Using HSE06@PBE in GPAW, the ionisation energy is calculated for one candidate after another, in order to find which of 9 films with (11-20) faces that contain selenium reaches 5.0 eV within 0.1 eV. Before these calculations, the structures were relaxed with PBEsol. The table below lists the band gap of each candidate, as obtained in earlier calculations.

```
candidate          crystal structure                    film  band gap (eV)
Mg2SeS(11-20)                   R-3m                   3.8 Å           2.83
CdPbSe2(11-20)                  R-3m                   6.2 Å           0.80
ZnCd2Te2Se(11-20)               P3m1                   6.6 Å           2.25
AlInSe3(11-20)                   R3c                  13.3 Å           1.65
Zn2Cd2SeS3(11-20)                  –  8 Å, Se at the surface           3.13
NaBiSeS(11-20)                   R3m                   8.2 Å           2.30
MgCdSe2(11-20)                  P3m1                   8.5 Å           2.89
YHSe(11-20)                    P-6m2                   7.6 Å           2.54
K4TeSe(11-20)                   R-3m                   8.3 Å           2.40
```

The choice is guided by earlier results for films with (11-20) faces that contain selenium: where the band gap is larger, the ionisation energy is mostly higher as well. The search begins with NaBiSeS(11-20). Its ionisation energy is calculated to be 5.2 eV. The value is too high. Taking ZnCd2Te2Se(11-20) next, whose band gap is 2.25 eV and thus smaller, gives 5.8 eV. The result for ZnCd2Te2Se(11-20) moved away from the target, contrary to the rule of thumb. The band gap is therefore not all that determines the result. The search continues. To lower the result, the search moves to a smaller band gap: AlInSe3(11-20), with 1.65 eV, gives 6.5 eV. The value for AlInSe3(11-20) departs from the target, contrary to expectation from the band gap. Other factors evidently play a part. The search proceeds. To lower the result, the search moves to a smaller band gap: CdPbSe2(11-20), with 0.80 eV, gives 5.0 eV. This crystal is therefore the one sought, and the search ends.